# Searching among crystals that contain bismuth for a chosen density

There are 15 crystals that contain bismuth to choose from, and the target is a density of 9.2 g/cm³, within 0.3 g/cm³. Each candidate gets its own PBE calculation in VASP.

The table below lists the mean atomic mass of each candidate, known beforehand.

| candidate | mean atomic mass (u) |
|---|---|
| Cd3BiO8 (R-3m) | 56.2 |
| TiBiO3 (cubic perovskite) | 61.0 |
| Cu7Ag2Sn2Bi (P3m1) | 92.2 |
| LiCo6Bi4 (P-6m2) | 108.8 |
| Ga5BiSb4 (R3m) | 104.5 |
| Nb3Bi (Pm-3n) | 121.9 |
| KHf2BiO6 (Fm-3m) | 70.1 |
| Hf6CoBi2 (P-62m) | 172.0 |
| AgBiO2 (P6_3/mmc) | 87.2 |
| KBiO3 (R-3c) | 59.2 |
| PdBi (R-3m) | 157.7 |
| AlGaBiSb (P3m1) | 106.9 |
| YFeBi2O6 (R3) | 65.9 |
| AlFeBi2O6 (Fm-3m) | 59.7 |
| Rb6BiAs (P4/mmm) | 99.6 |

Earlier results for crystals that contain bismuth show that those with a higher mean atomic mass mostly have a higher density as well, which helps guide the choice.

First up is KBiO3, with a result of 6.4 g/cm³. Below the target, then. Next in line is Cu7Ag2Sn2Bi, chosen for its higher mean atomic mass of 92.2 u, and it gives 9.4 g/cm³. This is the crystal the search was looking for, found after two runs.